**Identifying, among crystals of space group P31m, a crystal with a specified band gap**

To find a crystal with a band gap of 3.6 eV, within 0.2 eV, among 11 crystals of space group P31m, the candidates are calculated successively with G0W0@PBE in VASP 6.6.1. These calculations start from structures that had already been relaxed with PBEsol.

The following table lists the candidates together with their known mean atomic mass.

| candidate | mean atomic mass (u) |
|---|---|
| Al3Ga2BN6 | 26.3 |
| Al5GaP6 | 32.5 |
| Si5PbC6 | 35.0 |
| ScAl2Ga3N6 | 32.7 |
| Al2GaB3N6 | 20.0 |
| Al2InB3N6 | 23.8 |
| Si5SnC6 | 27.6 |
| Sc2AlGa3N6 | 34.2 |
| Al6Sb3As2P | 59.0 |
| Al5GaN6 | 24.1 |
| AlGa2In3N6 | 49.6 |

Earlier results for crystals of space group P31m show that those with a higher mean atomic mass mostly have a smaller band gap, and this guides the choice of candidates.

1. The first calculation, for ScAl2Ga3N6, gives a band gap of 3.9 eV.
2. Since the value exceeds the target, the next candidate should have a higher mean atomic mass. The choice falls on Sc2AlGa3N6 (34.2 u), which gives 3.5 eV.

Accordingly, this is the crystal that was looked for, and no further candidates need be examined.